The question considered here is which biaxial strain in the (001) plane brings the minimum direct gap of Li8S3O (Pm-3m) to 2.991 eV, to within 0.005 eV. It is answered by calculations in FLEUR MaX-R8.1 with PBE. Runs were possible at 0, +0.75, +1.5 and +2.25 % only, and the discussion below is confined to these settings.

A first run is made at 0 %, yielding 3.027 eV.

With the initial run placed at the end of the range and its result lying above the target, every remaining candidate setting lies on a single side. Of these, +0.75 % is taken next, and it gives 2.990 eV. The result agrees with the target of 2.991 eV to within the tolerance, so no further runs are required.